The minimum direct gap of 16 crystals that contain silicon is not yet known. One with 2.7 eV, within 0.2 eV, is wanted. They are calculated one at a time with PBEsol in GPAW.

The candidates and their mean nearest-neighbour distances from earlier calculations are listed in the table.

| candidate | structure | mean nearest-neighbour distance (Å) |
|---|---|---|
| SiGe2 | I-4m2 | 2.417 |
| SrCaSi | Pnma | 3.087 |
| Si7Sn3 | Imm2 | 2.428 |
| HfSi4C5 | I-4m2 | 1.928 |
| SnSiO4 | I4_1/amd | 1.718 |
| HfSi2GeO8 | C2 | 1.673 |
| ZrSiC2 | R3m | 1.972 |
| SiC7 | P-43m | 1.626 |
| BaTlSiH | P3m1 | 2.359 |
| K3SiCl7 | P4/mbm | 2.596 |
| SiCO4 | Imm2 | 1.434 |
| MgAg2SiTe4 | I-4 | 2.620 |
| SnSiO4 | Fmmm | 1.716 |
| HfWSi2O8 | Imm2 | 1.810 |
| ZrSi3O8 | P2/m | 1.825 |
| MgSiAs2 | Pna2_1 | 2.413 |

Among crystals that contain silicon, those with a larger mean nearest-neighbour distance mostly have a smaller minimum direct gap. Earlier results show this. The search uses it.

1. The first candidate is BaTlSiH. Its minimum direct gap comes out at 0.2 eV.
2. That is too low. The next candidate has a smaller mean nearest-neighbour distance. It is SiC7, at 1.626 Å, and it gives 2.7 eV.

Its value meets the target of 2.7 eV. This is the crystal that was looked for.